The task is to find, among 9 crystals that contain oxygen, one whose longitudinal speed of sound is 9.0 km/s to within 0.1 km/s. Each candidate is calculated in turn with MACE-MPA-0 in MACE.

For every candidate we already know the mean atomic mass, as the following table shows.

\begin{tabular}{lrr}
\hline
candidate & structure & mean atomic mass (u) \\
\hline
MgCo2O4 & spinel & 29 \\
Ba3HfPb2O9 & P4/mmm & 77 \\
NbRuO4 & Cmmm & 43 \\
Zn4AsPH2O10 & P1 & 29 \\
LuSc2AlO6 & P-6m2 & 39 \\
TaNbAl2O8 & Cm & 38 \\
BaZr2SnO6 & Cmcm & 53 \\
TiSnPb2O6 & P4mm & 68 \\
MgZnAl4O8 & F-43m & 23 \\
\hline
\end{tabular}

For crystals that contain oxygen, earlier results give a useful rule: the mean atomic mass and the longitudinal speed of sound mostly move in opposite directions, so a higher mean atomic mass points to a lower longitudinal speed of sound. We let this guide the search.

For TiSnPb2O6, our first candidate, the calculation gives 3.9 km/s.

Too low. We therefore choose MgZnAl4O8, with a lower mean atomic mass of 23 u, and obtain 9.0 km/s.

So this crystal fits the target within the tolerance, and we stop here.